We searched 12 crystals that contain vanadium for a crystal whose band gap equals 1.604 eV to within 0.090 eV, calculating one candidate at a time with PBE+U in VASP 6.6.1. Before the properties were calculated, each structure had been relaxed at the PBE level. The mean atomic mass was already known for every candidate and is listed below.

```
candidate,structure,mean atomic mass (u)
VCr2AlO6,R3,28
TiVO4,I-4m2,27
La2VCrO6,P4/mmm,48
La2VFeO6,P4/mmm,48
Nb2VWO8,C2/m,46
VP2O7,P2_1,22
TiVP4O14,P1,22
Ti3VO8,Cm,27
GdVO4,I4_1/amd,45
HfTi2VO8,Pmmm,38
Ta3VO10,Pmm2,54
LaGdV2O6,P4/mmm,49
```

Earlier results for crystals that contain vanadium showed that those with a higher mean atomic mass mostly had a smaller band gap. This guided the choice of candidates.

Starting with TiVO4, we obtained 0.000 eV. Since the value fell short of the target, the next candidate had a lower mean atomic mass. This was VP2O7 (22 u), which gave 1.650 eV. This value agreed with the target of 1.604 eV within the tolerance, and the crystal was taken as the one sought.